**Solving for the pressure at which GaSb (zinc blende) reaches a target lattice parameter a**

At which pressure does the lattice parameter a of GaSb (zinc blende) come to 6.17 Å, within 0.01 Å? We answer this with PBE calculations in VASP. Only the following settings can be computed: 0, 0.5, 1 and 2 GPa.

We start at 0 GPa. The result is 6.21 Å. The value so far is too high. We know that pressure usually shortens the lattice parameters. The next setting is therefore 1 GPa. It gives 6.17 Å. This matches the target of 6.17 Å within the tolerance. The search ends after two runs.